The pressure at which MgZn4O5 (R3m) reaches a target band gap

For MgZn4O5 (R3m), we search for the pressure that gives a band gap of 1.44 eV within 0.01 eV. The calculations use r2SCAN in VASP. The crystal structures come from an earlier relaxation with PBEsol. The available settings are 0, 5, 10 and 20 GPa, and no others.

We start at 5 GPa and obtain 1.49 eV.

This lies above the target, and a single run does not show which way to go, so we make a second run at 0 GPa, which gives 1.44 eV.

The result meets the target within the tolerance, and the search stops after two runs.